For Sc2InN3 (P-3m1), we look for the strain along [0001] under uniaxial stress that gives a band gap of 1.451 eV within 0.009 eV. The band gap is calculated with r2SCAN, using VASP. Runs can be done at -2, -1, 0, +1 and +2 %, and at no other setting.

Starting at 0 %, the calculation gives 1.406 eV.

The result is too low, and one point does not give a direction. A second run at +1 % gives 1.355 eV.

A linear estimate from the last two runs puts the target near −0.9 %. We use the closest available setting, −1 %. It gives 1.456 eV.

This is within the tolerance, so the search ends.